### Setting the mean nearest-neighbour distance of Zr2Hf3N5 (R-3m) by adjusting the biaxial strain in the (0001) plane

Target: a mean nearest-neighbour distance of 2.251 Å for Zr2Hf3N5 (R-3m), within 0.001 Å. The biaxial strain in the (0001) plane is varied in MACE-MPA-0 runs with MACE. Settings are limited to -1.5, -1, -0.5 and 0 %.

Starting at 0 % gives 2.258 Å. Because stretching a crystal usually moves its atoms apart, a value that is too high points to -0.5 % as the next setting. It gives 2.255 Å. Drawing a straight line through the last two results puts the target near -1.17 %. The closest available setting is -1 %, which gives 2.251 Å. That is close enough to the target of 2.251 Å, and the search stops after three runs.